Which of 10 platinum-doped crystals that contain nickel had a change in volume per atom of 1.690 %, within 0.070 %? The change in volume per atom was calculated for one candidate at a time with PBEsol in the unnamed plane-wave code.

Earlier calculations had already given the distance to the site's neighbours of each candidate, as listed below.

| candidate | crystal structure | defect | mean distance to neighbours (Å) |
|---|---|---|---|
| Zr3Ni3Sb4 | I-43d | Pt-doped, cell of 40 atoms | 2.7292 |
| TiNiSi | half-Heusler | Pt-doped, cell of 24 atoms | 2.4847 |
| MnNi3 | Cu3Au type | Pt-doped, cell of 32 atoms | 2.5375 |
| Ni2SiO4 | spinel | Pt-doped, cell of 28 atoms | 2.2112 |
| FeCoNi | Imm2 | Pt-doped, cell of 27 atoms | 2.5327 |
| Ni9Sn2Sb | P4/mmm | Pt-doped, cell of 48 atoms | 2.6581 |
| BaNiO3 | P6_3mc | Pt-doped, cell of 30 atoms | 2.0106 |
| CoNiCu4 | R-3m | Pt-doped, cell of 24 atoms | 2.4647 |
| Fe2Co3Ni3 | P-4m2 | Pt-doped, cell of 32 atoms | 2.5293 |
| Ni4W | I4/m | Pt-doped, cell of 30 atoms | 2.5777 |

Among platinum-doped crystals that contain nickel, a larger distance to the site's neighbours had mostly gone together with a smaller change in volume per atom in earlier results. The search made use of this.

1. The first candidate was Pt-doped TiNiSi, with a change in volume per atom of 2.480 %.
2. With the result too high, the next pick was Pt-doped Ni9Sn2Sb, whose distance to the site's neighbours was larger at 2.6581 Å. It gave 1.000 %.
3. Joining the last two results with a straight line suggested a distance to the site's neighbours near 2.5773 Å. Pt-doped Ni4W, at 2.5777 Å, was the nearest remaining choice and gave 1.603 %.
4. A linear estimate from the last two results pointed to a distance to the site's neighbours of roughly 2.5661 Å. The closest candidate left was Pt-doped MnNi3 (2.5375 Å), which gave 1.693 %.

This crystal met the target, and the search ended there.